What biaxial strain in the (10-10) plane brings the density of Si4Ge3Sn4C5 (P3m1) to 5.11 g/cm³? We accept anything within 0.01 g/cm³ and find it with rev-vdW-DF2 calculations in Quantum ESPRESSO. Keep in mind that runs are possible only at 0, +0.75, +1.5 and +2.25 %, and at no other setting.

The first run is at 0 %, and it gives 5.17 g/cm³. The value so far is too high. We know that stretching a crystal usually lowers its density, so the next setting should be on the side this points to. That is +0.75 %, and it gives 5.10 g/cm³. This result is close enough to the target of 5.11 g/cm³, which ends the search.